The search covers 11 crystals that contain potassium. For each candidate, GPAW calculates the formation energy with PBEsol. The target is -0.946 eV/atom, with a tolerance of 0.100 eV/atom.

Earlier calculations give the volume per atom for every candidate. They are listed below.

```
candidate          volume per atom (Å³)
K2AgP (Cmcm)                      27.31
KYSO (P2/m)                       21.48
KTlO (C2/m)                       22.83
K2GaCuCl6 (Fm-3m)                 22.77
KLaHfBiO6 (F-43m)                 14.88
KCu4S3 (P4/mmm)                   16.74
CsKH2 (R-3m)                      26.01
KYHf2O6 (Amm2)                    13.76
K2HfF6 (C2/c)                     14.23
KBiF6 (P4_2/mcm)                  17.85
KNaTe (P4/nmm)                    34.06
```

In earlier results for crystals that contain potassium, the volume per atom and the formation energy mostly rise together. Candidates with a larger volume per atom are therefore expected to have a higher formation energy. This guides the choice.

1. The search begins with KLaHfBiO6, which gives a formation energy of -2.328 eV/atom.
2. The value falls short of the target. A crystal with a larger volume per atom is chosen next: K2GaCuCl6, at 22.77 Å³. It gives -1.362 eV/atom.
3. A straight line through the last two results puts the target at a volume per atom of about 26.17 Å³. Among the remaining candidates, CsKH2 comes nearest, at 26.01 Å³. It gives -0.195 eV/atom.
4. Fitting a straight line to the last two results gives a volume per atom of about 23.92 Å³. Of the candidates left, KTlO is closest, with 22.83 Å³. It yields -0.989 eV/atom.

This crystal is the one that was looked for. The search ends here.